For TiSe2 (CdI2 type), the biaxial strain in the (0001) plane giving a mean nearest-neighbour distance of 2.548 Å within 0.001 Å is located with rev-vdW-DF2 calculations in VASP 6.6.1. The accessible settings are limited to -2, -1, 0, +1 and +2 %.

We start at 0 %, which gives 2.554 Å.

As stretching a crystal usually moves its atoms apart and the result so far is too high, the search moves to -2 %, giving 2.541 Å.

A straight line through the last two runs reaches the target at about -0.9 %. The nearest available setting, -1 %, gives 2.548 Å.

The target of 2.548 Å is thus met within tolerance, after three runs.